**Progress report: searching crystals that contain potassium for a chosen isotopically pure lattice thermal conductivity at 300 K**

Among 10 crystals that contain potassium, we want one with an isotopically pure lattice thermal conductivity at 300 K of 5.67 W/(m K), accepting a deviation of up to 0.10 W/(m K). The candidates are run one by one with PET-OMAD-S in UPET. For each candidate, the Debye temperature is known from previous calculations, as listed below.

| candidate | elastic Debye temperature (K) |
|---|---|
| KInSe2 (I4/mcm) | 178.6 |
| K4ZnP2 (R-3m) | 208.8 |
| KLiCdTe2 (I-4m2) | 139.3 |
| KBiS2 (R-3m) | 247.5 |
| KLiZnTe2 (I-4m2) | 171.9 |
| KLiTe (P4/nmm) | 205.7 |
| KLaS2 (R-3m) | 254.0 |
| KMgF3 (cubic perovskite) | 540.6 |
| KYS2 (R-3m) | 339.7 |
| K4BeP2 (R-3m) | 200.0 |

Earlier results for crystals that contain potassium show that those with a higher Debye temperature mostly have a higher isotopically pure lattice thermal conductivity at 300 K. We use this to guide the choice of candidates. Our first calculation was for KLaS2. Its isotopically pure lattice thermal conductivity at 300 K is 1.84 W/(m K). That is too low, so the next candidate should have a higher Debye temperature. We chose KMgF3, whose Debye temperature is 540.6 K, and it gives 5.72 W/(m K). This crystal is the one we were looking for, so the search stops here.